The target is a density of 8.92 g/cm³ (within 0.03 g/cm³) for Zr2NbV2Re (C2/m). Calculations with PET-MAD-S 1.6 in UPET 0.3.1 locate the required biaxial strain in the (010) plane. Within this study, simulations are restricted to -3, -1.5, 0, +1.5 and +3 %.

The first run, at 0 %, gives 8.77 g/cm³.

At this stage the result is too low. It is known that stretching a crystal usually lowers its density. The search therefore moves to -1.5 %, which yields 8.91 g/cm³.

The result agrees with the target of 8.92 g/cm³ within the tolerance, and the search is complete.